This search targets a volume per atom of 14.225 Å³ (within 0.020 Å³) for Rh (fcc), varying the pressure. All runs use CHGNet 0.3.0 in the chgnet package. Runs can be performed at 0, 2.5, 5, 7.5 and 10 GPa, but not at any intermediate setting.

At 5 GPa, the first result is 13.966 Å³. So far the value is too low. We know that pressure lowers the volume per atom, so the search continues with 0 GPa and obtains 14.233 Å³. That result meets the target of 14.225 Å³ within the tolerance, and we stop after two runs.